Which of 10 sheets that contain cadmium reaches an energy above the bulk of 0.49 J/m², within 0.01 J/m²? To answer this, the energy above the bulk is calculated with rev-vdW-DF2 in VASP, one candidate after another. The mean nearest-neighbour distance of each candidate, known from earlier calculations, is listed in the following table.

| candidate | form | mean nearest-neighbour distance (Å) |
|---|---|---|
| CdPb3O4 | single layer | 2.30 |
| CdSnCl4 | 2 layers | 2.70 |
| CdI2 | 2 layers | 3.01 |
| Zn3CdCl8 | single layer | 2.50 |
| CdBr2 | single layer | 2.80 |
| CdSnS2 | single layer | 2.56 |
| MnCdCl4 | 2 layers | 2.56 |
| CdSn5O6 | 2 layers | 2.19 |
| Cd3Br4Cl2 | 2 layers | 2.72 |
| CdPTe3 | 2 layers | 2.54 |

The choice of candidates is guided by earlier results for sheets that contain cadmium, in which the energy above the bulk is mostly lower where the mean nearest-neighbour distance is larger.

1. Starting with CdSnCl4, the calculation gives an energy above the bulk of 0.20 J/m².
2. Since this is too low, a crystal with a smaller mean nearest-neighbour distance is taken next: CdSn5O6, with a mean nearest-neighbour distance of 2.19 Å, which gives 0.48 J/m².

This crystal thus meets the target of 0.49 J/m², which concludes the search.